### Search for the pressure at which Ge5PbC2 (P3m1) reaches a set density

At which pressure does the density of Ge5PbC2 (P3m1) come to 7.854 g/cm³, within 0.050 g/cm³? I settle this with PBEsol calculations in CP2K. The set of settings I can compute is fixed to 0, 4, 8 and 16 GPa, and no other setting can be checked.

The first run, at 0 GPa, gives 6.809 g/cm³. The last run left the value too low. Given that pressure raises the density, the next setting should be 4 GPa. With it I get 7.113 g/cm³. The linear estimate from the last two runs is about 13.7 GPa. The closest setting is 16 GPa. It gives 7.876 g/cm³. This is within the tolerance, so I stop here.